# Which of the crystals that contain lead has the desired elastic constant C44?

We search among 10 crystals that contain lead for one whose elastic constant C44 equals 26 GPa to within 2 GPa. Each candidate is calculated in turn, using MACE-MPA-0+D3(BJ) in MACE 0.3.16. Before the search begins, it helps to recall the volume per atom of each candidate, which earlier calculations have already provided. These values are given in the following table.

| candidate | structure | volume per atom (Å³) |
|---|---|---|
| Sr2TiPbO6 | Fm-3m | 13.6 |
| CsRbPb2Cl6 | P4/mmm | 36.4 |
| ZrPbBi2O6 | R3 | 16.0 |
| HfTiPb2O6 | Fm-3m | 13.2 |
| Zn2PbI6 | R3m | 33.7 |
| SrTi2PbO6 | Fm-3m | 12.2 |
| Mg2Pb3SeS4 | R3m | 22.9 |
| CsRbPb2Br6 | P4/mmm | 41.7 |
| ZnPb3O4 | P4mm | 18.4 |
| MgPbO2 | P4mm | 17.0 |

Earlier results for crystals that contain lead show that those with a larger volume per atom mostly have a lower elastic constant C44. This trend guides the choice of which candidate to try next.

1. The first candidate is ZnPb3O4, and its elastic constant C44 comes out as 9 GPa.
2. Since the value lies below the target, we turn to a crystal with a smaller volume per atom, namely HfTiPb2O6 with 13.2 Å³, and obtain 58 GPa.
3. Drawing a straight line through the two latest results, we expect the target near a volume per atom of 16.6 Å³. The closest remaining candidate is MgPbO2 (17.0 Å³), which yields 7 GPa.
4. A straight line through the last two results puts the target at a volume per atom of about 15.6 Å³. Of the candidates left, ZrPbBi2O6 comes nearest, at 16.0 Å³, and it gives 25 GPa.

This crystal is therefore the one the search was looking for.